Using MACE-MPA-0 in MACE, runs on NiSi2 (fluorite) are made at several values of biaxial strain in the (001) plane until the mean nearest-neighbour distance comes to 2.3539 Å, within 0.0007 Å. No settings other than -0.75, 0, +0.75 and +1.5 % could be computed in this series.

A first calculation was made at 0 %. It gave 2.3586 Å. The present result is too high, and because stretching a crystal usually moves its atoms apart, the appropriate side of the range is clear. The next run, at −0.75 %, returned 2.3543 Å. The result agrees with the target of 2.3539 Å within the tolerance, so no further runs are needed. The search took two runs.